Calculations with r2SCAN, performed in the unnamed plane-wave code, are used to find the isotropic strain that brings the energy above the undeformed crystal of HfN (rock salt) to 20 meV/atom within 4 meV/atom. Only the settings -3, -2.5, -2, -1.5, -1 and -0.5 % could be sampled in the runs.

The search is started at -2 %, which yields 39 meV/atom. Because the energy rises as the crystal is deformed further, and the current value is too high, the search was moved to -0.5 %. There, 2 meV/atom was obtained.

The target is bracketed by the runs at -2 % and -0.5 %. A calculation at -1 %, between the two, gives 10 meV/atom. A setting between -2 % and -1 % is required, since the target lies between their results. At -1.5 %, 22 meV/atom is obtained. This is within the tolerance of the target, 20 meV/atom, and the search was ended after four runs.